The runs below seek the strain along [100] under uniaxial stress at which ZnHgO2 (Cmmm) has a volume per atom of 16.084 Å³, within 0.010 Å³. All of them were carried out with PBE in GPAW. Runs can be carried out at 0, +1.2, +2.4 and +3.6 % and at no other settings.

At 0 %, the starting point, the calculation yields 15.852 Å³. The result up to here was too low. Given that stretching a crystal usually gives it more volume, the appropriate next setting was +2.4 %, and it gave 16.004 Å³. From a straight line through the previous two points, the target should lie at about +3.7 %. The run at +3.6 %, the closest setting available, returns 16.078 Å³. This meets the target of 16.084 Å³ within the tolerance, and the search stopped after three runs in total.